### Screening films that contain manganese by net spin moment per atom

Among 14 films that contain manganese, one with a net spin moment per atom of 1.88 μB is sought. The tolerance is 0.05 μB. Candidates are calculated one after the other with PBE in SIESTA 5.4.2. Each candidate already has a calculated density of states near the Fermi level. The values are as follows.

```
candidate         crystal structure                     film  DOS within 0.2 eV of the Fermi level (states/eV per atom)
MnAlCoCu(110)                  P4mm                    4.2 Å                                                       0.69
MnCo2Ni(110)                   Pmm2                    6.1 Å                                                       1.20
LuMnCoSi2(100)                I-4m2                    7.7 Å                                                       0.86
MnP(001)                       Pnma                    5.8 Å                                                       0.82
Mn3P2Te(001)                      –   9 Å, Te at the surface                                                       0.56
MnNi3(111)               Cu3Au type                    4.1 Å                                                       1.11
MnCoSb(110)            half-Heusler                    6.2 Å                                                       0.92
Mn2Fe3Ni5(110)                    –   9 Å, Mn at the surface                                                       0.85
MnGaNi2(100)                 I4/mmm                    3.8 Å                                                       0.60
V3Mn3Se2O10(100)                  –  10 Å, Se at the surface                                                       0.37
Mn3Ge(0001)                P6_3/mmc                    8.3 Å                                                       1.13
Mn3SbP2(001)                      –   9 Å, Sb at the surface                                                       0.64
NbMnP2(10-10)                 P-3m1                   11.5 Å                                                       0.59
MnCu(11-20)                    R-3m                    6.4 Å                                                       0.75
```

Earlier results cover films that contain manganese. In them, a larger net spin moment per atom usually accompanies a higher density of states near the Fermi level. That trend guides which candidate comes next.

The opening candidate is Mn3SbP2(001), with a result of 1.08 μB. That is too low. The next candidate has a higher density of states near the Fermi level. It is MnNi3(111), with a density of states near the Fermi level of 1.11 states/eV per atom. It gives 1.40 μB. The result is too low. Next comes MnCo2Ni(110), with a higher density of states near the Fermi level of 1.20 states/eV per atom. Its value is 1.90 μB. That is the crystal looked for. No further candidates are needed.